The question is which of 13 crystals that contain antimony has a band gap within 0.100 eV of 1.286 eV. rSCAN calculations in VASP are done for one candidate at a time. Before the calculations, the structures were relaxed using r2SCAN.

Known values of mean atomic mass for each candidate are given in the table.

```
candidate	structure	mean atomic mass (u)
ScPb2SbO6	Fm-3m	68
Al3Sb2As	Imm2	67
LaLuBiSb	R3m	161
Ni7Sb	Fm-3m	67
AlGa2SbAs2	I-4m2	73
K2TaSbO6	P4/mmm	48
CaMg2Sb2	P-3m1	66
BaSbO3	C2/m	61
BSbO4	I-4	33
ScGe2SbTe5	Cm	106
AlIn5SbAs3P2	P1	84
In2SbN	Pmn2_1	91
Al4GaSb2As3	R3m	65
```

The choice was guided by earlier results for crystals that contain antimony, in which a higher mean atomic mass mostly comes with a smaller band gap.

The first candidate is CaMg2Sb2, with a band gap of 1.137 eV.

The value is below the target, and BaSbO3, with a lower mean atomic mass of 61 u, is tried next. It gives 0.924 eV.

The value for BaSbO3 is further from the target than expected from its mean atomic mass, which shows that mean atomic mass is not all that counts. Because the result is too low, K2TaSbO6 is calculated next, as its mean atomic mass of 48 u is lower. It gives 1.247 eV.

This is the crystal being searched for, and the search ends after three runs.